This section looks for the biaxial strain in the (001) plane that gives Na5AuSO2 (P4/mmm) a band gap of 2.02 eV, within 0.01 eV. All runs use PBE in GPAW 26.7.0. Calculations are available only at -2.4, -1.6, -0.8 and 0 %.

The first run is at -2.4 %. It gives 2.09 eV. A value that is too high came from the first run. That run used a setting at the end of the range. The remaining candidates all lie on one side. -1.6 % comes next. The result is 2.06 eV.

A straight line through the last two runs reaches the target at about -0.53 %. The nearest available setting is -0.8 %. It gives 2.03 eV. This is within the tolerance. The search ends here.